## Screening films with (111) faces for a target electron affinity

The question is which of 9 films with (111) faces has an electron affinity of 4.045 eV, within 0.100 eV. I calculate the electron affinity with HSE06@PBE in GPAW, one candidate at a time. Structural relaxation was done separately, with r2SCAN, before the calculations reported here.

I collected the band gap of the candidates from earlier calculations in the following table.

```
candidate,crystal structure,film,band gap (eV)
Cs2SeBr6(111),Fm-3m,18.5 Å,2.782
C(111),diamond,"16.5 Å, H-capped",3.251
Mg2Ge(111),antifluorite,14.7 Å,0.851
BaCl2(111),fluorite,8.4 Å,6.609
Cs2ZrI6(111),Fm-3m,20.0 Å,3.095
K2Te(111),antifluorite,9.5 Å,2.734
K2PtBr6(111),Fm-3m,5.8 Å,2.615
Rb2PtI6(111),Fm-3m,19.3 Å,1.276
Li2Se(111),antifluorite,17.4 Å,3.990
```

Earlier results for films with (111) faces show that those with a larger band gap mostly have a smaller electron affinity. This relation guides the choice among the candidates.

For K2PtBr6(111), the first candidate, I get 4.467 eV. Since the result is above the target, I picked a crystal with a larger band gap: Cs2ZrI6(111), at 3.095 eV. It gives 3.092 eV. Linear estimate from the last two results: a band gap of about 2.762 eV. Nearest remaining candidate: Cs2SeBr6(111), with 2.782 eV. Result: 3.986 eV. This crystal meets the criterion, so I stopped after three runs.